The aim here is to find the biaxial strain in the (001) plane at which Ta2Nb3N5 (Cm) has a volume per atom of 10.6 Å³, within 0.1 Å³. The volume per atom was calculated with PBE in VASP. Only the settings -2, -1, 0, +1 and +2 % are accessible in these calculations.

A first run at 0 % gives 10.9 Å³.
Our value is too high. We know that stretching a crystal usually gives it more volume, so the next setting to try is −1 %, and it yields 10.8 Å³.
Fitting a straight line to the last two points gives an estimate of about −3.0 %. The next run is at the nearest available setting, −2 %, and gives 10.6 Å³.
This is within the tolerance of the target, and the search ends here.